Our goal here is a mean nearest-neighbour distance of 2.7956 Å for CaMgHfGe2 (Cmmm), within 0.0030 Å. We vary the biaxial strain in the (001) plane and calculate each setting with PBE in CP2K. The settings we can actually compute are -2, -1, 0, +1 and +2 %, and that is the full list.

Running first at 0 %, we get 2.7599 Å. Right now we are too low. Here the physics helps: stretching a crystal usually moves its atoms apart. That points us to +2 %, which gives 2.7940 Å. This one lands close enough to 2.7956 Å, inside the tolerance, and the search ends.